Calculations with PBEsol in VASP are used to find which of 10 crystals of three elements has an effective hole mass of 0.266 mₑ, within 0.010 mₑ. They are made for one candidate at a time. We begin from the minimum direct gap of the candidates, available from earlier calculations and listed below.

| candidate | structure | minimum direct gap (eV) |
|---|---|---|
| Zn5TeSe4 | Imm2 | 0.9 |
| AlGa5P6 | P31m | 1.4 |
| Al6GaP7 | Cm | 1.8 |
| Au4PF | P-43m | 0.4 |
| Mg5Te4Se | I-4 | 2.3 |
| ZnCdSe2 | P6_3mc | 0.6 |
| ZnIn2Te4 | I-4 | 0.8 |
| Ta2CdO6 | C2/m | 3.7 |
| ZnCd3Se4 | P3m1 | 0.6 |
| CaBe2P2 | P-3m1 | 1.3 |

For crystals of three elements, previous results indicate that the minimum direct gap and the effective hole mass tend to rise together, those with a larger minimum direct gap mostly having a larger effective hole mass. We use this to pick candidates. We begin with AlGa5P6 and obtain 0.282 mₑ. This is too high, so the next candidate should have a smaller minimum direct gap: CaBe2P2, with a minimum direct gap of 1.3 eV. It gives 0.261 mₑ. This crystal is therefore the one we were looking for.